LDA calculations in SIESTA 5.4.2 are run on 9 crystals that contain germanium, one at a time, until one shows a Fermi velocity of 5.8 ×10⁵ m/s within 0.1 ×10⁵ m/s. The geometries come from a prior relaxation with PBE. The following table gives the mean atomic mass, already known, for each candidate.

```
candidate          mean atomic mass (u)
SiGeSn2 (P3m1)                       85
NiPdGe2 (Pmm2)                       78
NbTlGeC (R3m)                        95
NbGaGeC (R3m)                        62
GePb (I-4m2)                        140
HfTiGe2 (Amm2)                       93
WSiGe (I4mm)                         95
FeCo2Ge (Heusler)                    62
Ti2SiGe (C2/m)                       49
```

Among crystals that contain germanium, a higher mean atomic mass has mostly gone with a higher Fermi velocity in earlier results, and the search uses this. The first candidate is SiGeSn2, with a Fermi velocity of 4.2 ×10⁵ m/s. To raise the value, the next choice has a higher mean atomic mass: NbTlGeC, with 95 u, giving 5.8 ×10⁵ m/s. This crystal is the match, and the search concludes.